### Searching crystals that contain nitrogen for a wanted density

The search covers 14 crystals that contain nitrogen. Target: a density of 7.0 g/cm³, within 0.2 g/cm³. Each run is one PET-MAD-S 1.6 calculation in UPET for one candidate.

The mean atomic mass is already known for each candidate. The table lists it.

| candidate | mean atomic mass (u) |
|---|---|
| YScAl2N4 (Pm) | 30.48 |
| Al2In4As5N (Cm) | 75.16 |
| HfMo3N4 (P-6m2) | 65.30 |
| AlIn5N6 (Cm) | 57.09 |
| Zr2CN (Fd-3m) | 52.12 |
| Zr3HfN4 (C2/m) | 63.52 |
| Mg3ZnSi2Sn2N8 (C2) | 34.00 |
| ScAlN2 (C2/m) | 24.99 |
| Hf5GeN8 (I-4) | 76.94 |
| Y2In3N5 (Immm) | 59.23 |
| ZrNb3N4 (I4/mmm) | 53.25 |
| GaIn5N6 (Amm2) | 60.66 |
| TiSi2N4 (I-42d) | 22.87 |
| YAl3N4 (P3m1) | 28.23 |

For crystals that contain nitrogen, a higher mean atomic mass mostly means a higher density. We use this to choose the next candidate.

The first candidate is Zr3HfN4. Its density comes out at 8.8 g/cm³. Since the result is too high, we choose a crystal with a lower mean atomic mass. This is Zr2CN, at 52.12 u. Its result is 6.9 g/cm³. So this is the crystal we were looking for.